**Locating the isotropic strain at which WSe2 (P6_3/mmc) attains a given band gap**

The aim was to find the isotropic strain for which WSe2 (P6_3/mmc) has a band gap of 0.41 eV, to a tolerance of 0.01 eV. Calculations were carried out with PBEsol in the unnamed plane-wave code. Runs are available at -3, -2.4, -1.8, -1.2, -0.6 and 0 % and at no other settings.

The first run was performed at -0.6 % and gave 0.63 eV. As this exceeds the target and the direction of change was not yet known, we performed a further calculation at -1.2 %, which yielded 0.58 eV. A straight line through the last two points reaches the target at about -3.24 %. The nearest available setting is -3 %, which gave 0.41 eV. With this value inside the tolerance, the search was concluded.